Target: a density of 8.338 g/cm³ ± 0.020 g/cm³ for ZrRuC (P-62m). Runs with BLYP in SIESTA 5.4.2 vary the biaxial strain in the (11-20) plane until the target is met. Runs are possible only at -2.4, -1.2, 0, +1.2 and +2.4 %.

The first try uses 0 % and yields 8.451 g/cm³.

The value so far is too high. Since stretching a crystal usually lowers its density, the next run uses +1.2 %. It gives 8.335 g/cm³.

With this result inside the tolerance, the search ends. It takes two runs in all.

To reach 8.338 g/cm³ exactly, interpolation suggests a setting of about +1.17 %.